CsK2Sb (Heusler): reaching a target density by varying the pressure

Target: a density of 3.835 g/cm³ for CsK2Sb (Heusler), within 0.050 g/cm³. The pressure is varied. Runs use PBEsol in VASP 6.6.1. Runs are available only at 0, 1.5, 3, 4.5 and 6 GPa.

First run: 0 GPa, giving 3.533 g/cm³.

So far the value is too low. The search moves to 3 GPa because pressure raises the density. Result: 4.108 g/cm³.

A straight line through the two latest runs meets the target at about 1.6 GPa. At 1.5 GPa, the nearest setting, the run gives 3.855 g/cm³.

This meets the target of 3.835 g/cm³. No further runs.